Let me now determine at which biaxial strain in the (10-10) plane the volume per atom of LaSb2As3 (P-6m2) equals 25.69 Å³ to within 0.02 Å³. I calculate it with PET-OMAD-S, running UPET 0.3.1. Runs are possible at -0.75, 0, +0.75 and +1.5 %, and at no other settings.

My first calculation is at 0 %. It gives 25.85 Å³.

I have a value that is too high. Because stretching a crystal usually gives it more volume, the next setting to try is -0.75 %, and it yields 25.70 Å³.

This is close enough to the target of 25.69 Å³, and the search ends after two runs.